**The transverse speed of sound across crystals of space group Cm: looking for a given value**

Which of 11 crystals of space group Cm has a transverse speed of sound of 3.384 km/s, within 0.090 km/s? To find out, I calculated the transverse speed of sound for one candidate at a time. I used r2SCAN in the unnamed plane-wave code. The table below lists the volume per atom of each candidate. These values come from earlier calculations.

```
candidate   volume per atom (Å³)
VMoSiGe3                   14.32
Sc3Ga2InN6                 10.94
AlGaInAs3                  24.55
Al6SbAs4P                  23.46
Ga4SbAsP2                  22.88
Zr3HfSi8                   16.61
ZnHg3Se4                   27.69
Sc2AlBP4                   19.28
TaAg3Pt                    16.72
Si6GeSn                    21.98
AlIn2BP4                   20.48
```

Earlier results for crystals of space group Cm show a trend. Those with a larger volume per atom mostly have a lower transverse speed of sound. We use this to guide the choice.

The first candidate is Sc3Ga2InN6. Its transverse speed of sound comes out as 4.389 km/s. Since the value is too high, the search moves to a larger volume per atom. The next candidate is Zr3HfSi8, with 16.61 Å³. It gives 4.197 km/s. This result is too high. So the next candidate should have a larger volume per atom. I chose AlIn2BP4, with a volume per atom of 20.48 Å³. It gives 3.373 km/s. The result lies within the tolerance. This crystal is the answer, found after three runs.